This search looks for the biaxial strain in the (0001) plane that brings the volume per atom of Mg4Zn3O7 (R-3m) to 9.215 Å³, to within 0.020 Å³, using MACE-MPA-0+D3(BJ) calculations in MACE 0.3.16. The workflow accepts -3, -2, -1 and 0 % as settings and no others.

The first run, at 0 %, gives 9.616 Å³. The current value is too high. Since stretching a crystal usually gives it more volume, the next run uses −2 %, which gives 9.346 Å³. Drawing a straight line through the last two results puts the target near −3.0 %. The next run uses −3 % and gives 9.211 Å³. The result matches the target 9.215 Å³ within the tolerance, so no further runs are needed.